# The strain along [001] under uniaxial stress at which RbBr (rock salt) reaches the effective hole mass I was after

My question here is simple: what strain along [001] under uniaxial stress brings the effective hole mass of RbBr (rock salt) to 1.341 mₑ, give or take 0.007 mₑ? To find out, I ran PBEsol calculations in FLEUR MaX-R8.1. The settings available to me were limited to -3, -2, -1 and 0 %.

The first calculation, at 0 %, comes out at 1.353 mₑ. At the edge of the available range, the first setting gives a value above the target. The search is thus restricted to one side. Setting −1 % is tried next and yields 1.336 mₑ. Since this is within the tolerance, there was no need for another run.